Which of 12 molybdenum vacancies in crystals that contain carbon has a defect formation energy of 6.430 eV, within 0.100 eV? We calculate the defect formation energy with PET-OMAD-S in UPET, one candidate at a time.

Earlier calculations provide the following values of the outward shift of the neighbours for the candidates.

```
candidate     crystal structure                                      defect  mean outward shift of neighbours (Å)
TiMoC                      P3m1                Mo vacancy, cell of 26 atoms                                  0.05
MoSiC2                     P3m1  Mo vacancy (site 2 of 2), cell of 31 atoms                                  0.10
TaNbMo2C2                  P3m1  Mo vacancy (site 2 of 2), cell of 23 atoms                                  0.01
TaMoC2                    P-6m2                Mo vacancy, cell of 35 atoms                                  0.15
TiMo3CN3                   P3m1  Mo vacancy (site 3 of 3), cell of 31 atoms                                  0.01
TaMoCN                     P3m1  Mo vacancy (site 2 of 2), cell of 31 atoms                                  0.05
MoSi3C4                    P3m1                Mo vacancy, cell of 31 atoms                                  0.09
NbMoC2                     Pmm2                Mo vacancy, cell of 31 atoms                                  0.14
MoC                     WC type                Mo vacancy, cell of 35 atoms                                  0.09
TaV2MoC4                   C2/m                Mo vacancy, cell of 31 atoms                                 -0.03
NbCr2Al2MoC2               P3m1                Mo vacancy, cell of 31 atoms                                 -0.08
CrMoCN                    P-6m2                Mo vacancy, cell of 31 atoms                                  0.00
```

To choose among the candidates, the search uses what earlier results show for molybdenum vacancies in crystals that contain carbon, namely that a larger outward shift of the neighbours mostly comes with a higher defect formation energy.

1. A first calculation for the Mo vacancy in TiMoC yields 4.303 eV.
2. A larger outward shift of the neighbours should raise the value, so we try the Mo vacancy in TaMoC2 (0.15 Å) and find 6.376 eV.

That matches the target of 6.430 eV, and the search stops after two runs.